# Screening crystals that contain aluminium by bulk modulus

Which of the 11 crystals that contain aluminium has a bulk modulus of 141 GPa, give or take 5 GPa? I checked one candidate at a time with MACE-MPA-0 calculations in MACE. Earlier calculations already give the volume per atom of every candidate, listed below.

```
candidate       structure  volume per atom (Å³)
Al3GaInAs3P2           Cm                 23.39
ScTaNbAlO8             P2                 11.23
TiAl2W3C2           P-3m1                 13.29
Al3In2Sb4As           R3m                 30.86
Al8In2Sb2As3P5         Cm                 24.00
Al4In2Sb3As3           Cm                 28.22
Al2CoAg              P3m1                 14.88
Al2InSb2As             Cm                 29.34
Zr4AlCdC2           P-6m2                 17.91
Al8Ni6CuAg           Cmmm                 12.65
Ti2AlNiCu12          Fmm2                 12.58
```

The guide here was a trend from earlier results for crystals that contain aluminium, in which a larger volume per atom mostly comes with a lower bulk modulus.

1. The first candidate was Al4In2Sb3As3, and its bulk modulus came out as 54 GPa.
2. The value was below the target. Going to a smaller volume per atom meant Zr4AlCdC2, at 17.91 Å³, which gave 110 GPa.
3. A linear estimate from the last two results gives a volume per atom of about 12.20 Å³. The nearest candidate still left was Ti2AlNiCu12 (12.58 Å³), which gave 138 GPa.

That puts it within the tolerance, so I stopped the search with this crystal.